We asked at which biaxial strain in the (001) plane the density of GaAl3N4 (P-43m) reaches 4.07 g/cm³, to within 0.01 g/cm³, and answered this with PBEsol calculations in VASP 6.6.1. The setting can take only the values -1.6, -0.8, 0, +0.8 and +1.6 %, and no other values were available for the calculations.

At +1.6 %, the first calculation yields 3.96 g/cm³.
At this point the value is too low. It is known that stretching a crystal usually lowers its density. Following this, we chose +0.8 %, which gives 3.98 g/cm³.
The value approached the target without reaching it, so the next run is further along, at 0 %. This yields 4.01 g/cm³.
The linear estimate based on the last two runs is about -1.60 %. At -1.6 %, the nearest setting available, the result is 4.07 g/cm³.
This value is close enough to the target of 4.07 g/cm³, and no further runs are needed.